# Screening aluminium vacancies for a target defect formation energy

The aim here is to find which of 10 aluminium vacancies has a defect formation energy of 2.349 eV within 0.400 eV, calculating the defect formation energy with PBE in VASP for one candidate at a time.

For each candidate, the outward shift of the neighbours is already known from previous calculations and is shown below.

```
candidate  crystal structure                                                defect  mean outward shift of neighbours (Å)
LaYAl2O6                 R32                          Al vacancy, cell of 39 atoms                                  0.14
AlGa3AsP3                R3m                          Al vacancy, cell of 31 atoms                                 -0.07
LiAlAg2              Heusler                          Al vacancy, cell of 31 atoms                                 -0.04
ZnAl6                   R-3m            Al vacancy (site 1 of 3), cell of 27 atoms                                 -0.04
Ta2Al5Ag              P4/mmm  Al vacancy (next to 8 Al and 4 Ta), cell of 31 atoms                                 -0.02
LaAlO3                I4/mcm                          Al vacancy, cell of 39 atoms                                  0.12
Al2GaInO6                 Cm            Al vacancy (6-fold site), cell of 29 atoms                                  0.32
CrAl3O6                   R3            Al vacancy (site 1 of 3), cell of 39 atoms                                  0.17
Al4GaAsP4                 Cm            Al vacancy (site 1 of 4), cell of 29 atoms                                 -0.02
Lu2Al3Fe                R-3m                          Al vacancy, cell of 23 atoms                                  0.00
```

Earlier results for aluminium vacancies show that those with a larger outward shift of the neighbours mostly have a higher defect formation energy, and this guided the choice of candidates.

1. The Al vacancy in Al2GaInO6 is taken first, and its defect formation energy comes to 11.549 eV.
2. Since the result lies above the target, the next candidate has a smaller outward shift of the neighbours. It is the Al vacancy in Lu2Al3Fe, at 0.00 Å, and it gives 2.219 eV.

This is the crystal the search was looking for, so no further candidates were examined.